Which of 15 crystals that contain titanium has a minimum direct gap of 0.55 eV, within 0.09 eV? We compute the minimum direct gap one candidate at a time with optB88-vdW in SIESTA 5.4.2. Below are the mean nearest-neighbour distances of the candidates, as found in earlier calculations.

| candidate | mean nearest-neighbour distance (Å) |
|---|---|
| TiO2 (Pbcn) | 1.881 |
| TiSi3O8 (P2/m) | 1.816 |
| Ti3GeO8 (Cm) | 1.860 |
| TiBr2F2 (Cmmm) | 2.136 |
| Ti2AgSbO6 (R3) | 1.997 |
| TiO2 (P4_2/mnm) | 1.961 |
| Ba2ZrTiO6 (P4mm) | 2.157 |
| HfTiO4 (Pmmn) | 1.990 |
| ScTi2AuO6 (I-42m) | 2.054 |
| TiSiO4 (Cmmm) | 1.844 |
| Ti2SnPb3O9 (P4/mmm) | 2.151 |
| TiS3 (P2_1/m) | 2.286 |
| Zr3TiS8 (Amm2) | 2.515 |
| Ba2TiPbO6 (Fm-3m) | 2.199 |
| Mg2TiO4 (spinel) | 1.926 |

The choice is guided by earlier results for crystals that contain titanium: where the mean nearest-neighbour distance is larger, the minimum direct gap is mostly smaller.

Starting with ScTi2AuO6, the minimum direct gap comes out as 1.16 eV.

Too high. Next is Ba2ZrTiO6, with the larger mean nearest-neighbour distance of 2.157 Å, giving 2.38 eV.

The result for Ba2ZrTiO6 moved away from the target, against the rule of thumb, so the mean nearest-neighbour distance is not all that counts. The search continues. Since the value is too high, we pick Zr3TiS8 with its larger mean nearest-neighbour distance (2.515 Å) and obtain 0.50 eV.

The result is within tolerance, so this is the crystal sought, and the search ends after three runs.